Goal: find the biaxial strain in the (11-20) plane at which the in-plane stress of InSb (wurtzite) is -0.715 GPa, give or take 0.070 GPa. The calculations are done with PBE in the unnamed plane-wave code. Only a fixed set of settings is available for runs, namely -1, -0.5, +0.5 and +1 %.

Starting at -0.5 %, we get -0.348 GPa.

We know that more stretching needs more tensile stress. With the current value too high, that points toward -1 %, which comes out at -0.717 GPa. The target of -0.715 GPa is met within the tolerance, and the search ends here.